**Finding the strain along [110] under uniaxial stress that gives ZnSe (zinc blende) a chosen minimum direct gap**

Calculations with LDA in Elk 10.4.9 are used to find the strain along [110] under uniaxial stress at which ZnSe (zinc blende) has a minimum direct gap of 0.94 eV, to within 0.01 eV. The calculations used crystal structures that had been relaxed beforehand with r2SCAN. The choice is limited to 0, +0.75, +1.5 and +2.25 %, because runs were possible only at these settings.

At +0.75 %, the first calculation gives 1.00 eV. Too high so far, and with only one run the direction is not known. A second run at 0 % gives 1.04 eV. The last step led away from the target. Switching to the other side at +1.5 % gives 0.97 eV. A linear estimate based on the last two runs points to about +2.14 %. We therefore run at +2.25 %, the closest available setting, and obtain 0.94 eV. The result lies close enough to 0.94 eV to count as a match, and the search stopped here.